# A search for electron affinity among films with (11-20) faces that contain sulfur

Here we search 12 films with (11-20) faces that contain sulfur for an electron affinity of 3.296 eV, to within 0.060 eV. Each candidate is calculated in turn with PBE+D3(BJ), using VASP 6.6.1. For the record, PBEsol was used to relax the crystal structures before these values were calculated. From previous calculations, the band gap of every candidate is known. The table lists them.

```
candidate          crystal structure   film  band gap (eV)
GaCuTeS(11-20)                   R3m  6.0 Å            0.3
Zn3Cd2S5(11-20)                  R3m  3.9 Å            2.6
Mg2Zn3S5(11-20)                  R3m  7.7 Å            2.9
MgZn3S4(11-20)                  P3m1  9.6 Å            2.8
Zn2SeS(11-20)                    R3m  7.8 Å            2.2
Na3LiS4(11-20)                 P-6m2  8.6 Å            1.3
Cd5TeSeS3(11-20)                 R3m  8.5 Å            1.5
CdZnS2(11-20)                   P3m1  7.9 Å            2.2
Zn3Hg2SeS4(11-20)                R3m  7.9 Å            1.6
Zn3SeS2(11-20)                  P3m1  7.7 Å            2.3
La2SO2(11-20)                  P-3m1  8.0 Å            2.6
Zn3BeSeS3(11-20)                P3m1  9.4 Å            2.6
```

Earlier results for films with (11-20) faces that contain sulfur show that those with a larger band gap mostly have a smaller electron affinity, which helps guide the choice.

For the first candidate, Zn3Cd2S5(11-20), the calculated electron affinity is 3.484 eV.

The result is above the target. Moving to a larger band gap, we try MgZn3S4(11-20) (2.8 eV), which gives 3.316 eV.

This crystal fits the target, and the search ends here.